## Locating a target minimum direct gap among sheets that contain selenium

Among 12 sheets that contain selenium, the one with a minimum direct gap of 1.45 eV, within 0.03 eV, was sought. The minimum direct gap was calculated for one candidate at a time at the rVV10 level with VASP.

The following table lists the candidates together with their mean nearest-neighbour distance, taken from earlier calculations.

```
candidate	form	mean nearest-neighbour distance (Å)
GeBi2Te2Se2	single layer	2.93
MoSeS	3 layers	2.49
InSbSe3	2 layers	2.83
MoTeSe	single layer	2.65
ScSbSe3	single layer	2.76
WTeSe	single layer	2.65
AsSe2	2 layers	2.44
Hf4SeS7	single layer	2.57
SnSb2Te2Se2	single layer	2.98
GaInSe2	4 layers	2.57
GeSnSe2	3 layers	2.68
GeSb2Te3Se	single layer	2.97
```

For sheets that contain selenium, earlier results indicate that the minimum direct gap is mostly smaller when the mean nearest-neighbour distance is larger. This relation was applied in selecting the candidates.

The search was started with MoTeSe, giving 1.21 eV. This result is too low, so a crystal with a smaller mean nearest-neighbour distance was chosen next: MoSeS, whose mean nearest-neighbour distance is 2.49 Å. It gave 1.45 eV. This crystal matches the target of 1.45 eV within the tolerance and was accordingly taken as the result of the search.